A target effective hole mass among crystals of space group R3m that contain tellurium

Using PBE+D3(BJ) in GPAW, the effective hole mass is calculated candidate by candidate until one of the 10 crystals of space group R3m that contain tellurium comes within 0.030 mₑ of 0.405 mₑ.

Each candidate's band gap comes from earlier calculations and is shown in the following table.

<table>
<tr><th>candidate</th><th>band gap (eV)</th></tr>
<tr><td>Bi2Te2S</td><td>0.581</td></tr>
<tr><td>Bi2Te2Se</td><td>0.349</td></tr>
<tr><td>Al7GaTe4Se4</td><td>0.593</td></tr>
<tr><td>CdPbTe2</td><td>0.689</td></tr>
<tr><td>WTeS</td><td>0.519</td></tr>
<tr><td>GaInTeSe</td><td>0.389</td></tr>
<tr><td>BiAsTeSe2</td><td>0.408</td></tr>
<tr><td>MoTeSe</td><td>0.555</td></tr>
<tr><td>ScSbTeSe2</td><td>0.513</td></tr>
<tr><td>Y2TeSeO</td><td>0.394</td></tr>
</table>

The choice of candidates follows a pattern seen in earlier results for crystals of space group R3m that contain tellurium: a larger band gap mostly comes with a larger effective hole mass.

1. The first candidate is Al7GaTe4Se4, and its effective hole mass comes out as 0.311 mₑ.
2. The result falls short of the target. Moving to a larger band gap, the next candidate is CdPbTe2 (0.689 eV), which gives 0.387 mₑ.

Here the search is complete. This is the crystal that matches 0.405 mₑ.